Calculations with PBEsol, carried out in VASP 6.6.1, are used to find the biaxial strain in the (0001) plane at which BaSrTi2O6 (R3m) has a band gap of 1.898 eV, to within 0.010 eV. At settings other than -2, -1, 0, +1 and +2 %, no runs could be done.

The calculation at +2 % serves as a starting point and gives 2.179 eV.

The first run was made at one end of the available range of settings, and its value was too high. Only settings on one side therefore remain, and the next run, at 0 %, gives 2.049 eV.

A straight line through the last two runs reaches the target at about −2.3 %. The nearest available setting is −2 %, which gives 1.897 eV.

This result is close enough to the target of 1.898 eV, so the search stops here, after three runs in total.